I ask which of 12 crystals that contain iron has a shear modulus of 19 GPa, within 3 GPa, and calculate the shear modulus for one candidate at a time with MACE-MPA-0 in MACE.

I list the volume per atom of each candidate as found in earlier calculations.

```json
[
  {"candidate": "Fe8Co7Ni (P4/mmm)", "volume per atom (Å³)": 11.7},
  {"candidate": "CdFeCo2 (P4/mmm)", "volume per atom (Å³)": 13.5},
  {"candidate": "Fe3CoB4 (Pm)", "volume per atom (Å³)": 7.8},
  {"candidate": "MgHfFe2Pt2 (Imm2)", "volume per atom (Å³)": 15.7},
  {"candidate": "Fe2PtRhB4 (Pm)", "volume per atom (Å³)": 9.3},
  {"candidate": "VFe5Ge2Sn2 (Cm)", "volume per atom (Å³)": 15.0},
  {"candidate": "FeCo3 (P-3m1)", "volume per atom (Å³)": 11.3},
  {"candidate": "La2AlFeO6 (P4/mmm)", "volume per atom (Å³)": 11.7},
  {"candidate": "Cr2FeTe4 (spinel)", "volume per atom (Å³)": 26.0},
  {"candidate": "AlFe6SnC2 (Fm-3m)", "volume per atom (Å³)": 11.1},
  {"candidate": "FePd3 (I4/mmm)", "volume per atom (Å³)": 14.7},
  {"candidate": "FeSeS (Pmn2_1)", "volume per atom (Å³)": 14.8}
]
```

In earlier results for crystals that contain iron, crystals with a larger volume per atom mostly had a lower shear modulus. I rely on this when picking the next candidate.

The first candidate is Fe3CoB4, and its shear modulus comes out as 158 GPa. To bring the value down I take Cr2FeTe4, whose volume per atom of 26.0 Å³ is larger. It yields 19 GPa. So this is the crystal the search was meant to find.